Calculations with HSE03 in VASP are made one candidate at a time to find which of 10 crystals of space group P6_3mc has a band gap of 1.462 eV, within 0.200 eV. The crystal structures had been relaxed beforehand with PBE.

The candidates and their known mean atomic mass are as follows.

| candidate | mean atomic mass (u) |
|---|---|
| HfSi2C3 | 45 |
| AlNO4 | 17 |
| SnSiO4 | 35 |
| SiGeO4 | 27 |
| ZrSi2C3 | 31 |
| TiSi2C3 | 23 |
| SnC | 65 |
| AlPO4 | 20 |
| HfC | 95 |
| HfSiO4 | 45 |

As a guide, earlier data on crystals of space group P6_3mc show that the band gap is mostly smaller for those whose mean atomic mass is higher.

For HfC, the first candidate, the band gap comes out as 1.157 eV. Too low. Moving to a lower mean atomic mass, the next candidate is SnC (65 u), with a result of 1.342 eV. This lies inside the tolerance, which identifies this crystal as the one sought.